# Density across crystals that contain platinum: looking for a match

I am searching 16 crystals that contain platinum for a density of 14.78 g/cm³, within 0.20 g/cm³, calculating one candidate at a time with PET-OMat-S in UPET. For each candidate I already have the mean atomic mass:

```
candidate	mean atomic mass (u)
Mn3FeNi7Pt5 (P2)	100.43
Fe2Ni2PdPt3 (Pmm2)	115.09
Co3Pd3Pt2 (P4mm)	110.78
Co2Ni5Pt (I4/mmm)	75.80
CrPtO2 (R-3m)	69.77
TiNbAl2Pt4 (P4/mmm)	121.88
NiPtAs4 (P2_1/c)	92.24
NbGaPt (half-Heusler)	119.24
MnGaPtOs (F-43m)	127.49
Fe6CuPt (P4/mmm)	74.21
AlAgPtRu (P4_2/mmc)	107.75
Pt2Sn3 (P6_3/mmc)	149.26
Co6PtRh4Ir (P1)	96.04
Pt3Ru3W2 (P-6m2)	157.02
GaPt2Bi (Pmmn)	167.22
Co2PtSi6 (P-3m1)	53.50
```

I go by a trend among crystals that contain platinum: a higher mean atomic mass usually comes with a higher density.

The first candidate is Co2PtSi6, and its density comes out as 6.38 g/cm³. Too low. I moved to Pt3Ru3W2, whose mean atomic mass is higher (157.02 u), and got 17.57 g/cm³. By a straight line through the last two points, the target lies at a mean atomic mass of about 131.21 u. Of the candidates left, MnGaPtOs is closest with 127.49 u. It gives 14.75 g/cm³. Close enough to 14.78 g/cm³. This is the one.